This search looks for the biaxial strain in the (001) plane that gives Cd2HgS3 (I-4m2) an in-plane stress of 0.42 GPa, allowing 0.09 GPa. All runs are done in SIESTA with PBEsol. Runs are possible only at the following settings: -2, -1, +1 and +2 %.

A first calculation at +2 % gives 0.82 GPa.

With the result too high, the search turns to the side indicated by physics: more stretching needs more tensile stress. Accordingly, -1 % is run next and returns -0.44 GPa.

A straight line through the last two runs reaches the target at about +1.0 %. The nearest available setting is +1 %, which gives 0.42 GPa.

This meets the target of 0.42 GPa within the tolerance, and the search is complete after three runs.